Tuning the band gap of Mg4ZnCdO6 (P2/m) through the pressure

This section searches for the pressure at which Mg4ZnCdO6 (P2/m) has a band gap of 4.07 eV, within 0.03 eV. The runs use HSE06@PBE in GPAW. The geometries come from an earlier relaxation with PBEsol. At present, the runs are limited to 0, 4, 8, 12 and 16 GPa.

Starting at 12 GPa gives a value of 4.50 eV.

Too high so far. A single point cannot tell which way the value moves, so another run is made at 16 GPa, giving 4.63 eV.

Following a straight line through the last two points, the target should be reached near -1.2 GPa. At 0 GPa, the closest available setting, the result is 4.08 eV.

This is within the tolerance, so the search ends here.